**Finding the pressure at which SrTe (rock salt) reaches a target density**

Which pressure gives SrTe (rock salt) a density of 4.841 g/cm³, within 0.010 g/cm³? Runs with PBE in GPAW are carried out until this is settled. Calculations can be carried out only at the following settings: 0, 0.5, 1 and 2 GPa.

Starting at 0 GPa, the value comes out as 4.709 g/cm³. It is known that pressure raises the density. With the present value too low, the search therefore continues with 1 GPa, and the result is 4.846 g/cm³. This result lies within the tolerance of the target, and the search ends here.